The aim is to find the biaxial strain in the (0001) plane at which B2PN (R3m) reaches a maximum zone-centre phonon frequency without LO shift of 977.3 cm⁻¹, to within 1.0 cm⁻¹. We use GFN1-xTB calculations, run in tblite. The settings we can compute are limited to -2.4, -1.6, -0.8 and 0 %.

At 0 %, the first run gives 953.2 cm⁻¹. A first run at the outermost setting gave a value that was too low. The only way to go from there is toward the other end, so we tried −0.8 % next and got 961.3 cm⁻¹.

Following a straight line through the last two runs, the target falls at about −2.38 %. So the next run is at −2.4 %, the nearest available setting, giving 977.8 cm⁻¹. This meets the target of 977.3 cm⁻¹ within the tolerance, so no further runs are needed.